Finding the strain along the line at right angles to a shortest lattice vector under uniaxial stress that gives HfS2 (single layer) a wanted minimum optical phonon frequency

Our aim is to tune the strain along the line at right angles to a shortest lattice vector under uniaxial stress until the minimum optical phonon frequency of HfS2 (single layer) equals 152.47 cm⁻¹ within 0.40 cm⁻¹, with every step computed using PBEsol in GPAW 26.7.0. Runs can be made at 0, +0.75, +1.5 and +3 %, but not at values in between or beyond these.

A first calculation at 0 % returns 155.76 cm⁻¹.

With the first setting at the end of the range giving a value that is too high, there is only one direction left in which to look. The search therefore continues with +1.5 %, which yields 152.66 cm⁻¹.

This meets the target of 152.47 cm⁻¹ within the tolerance, and so the search is finished.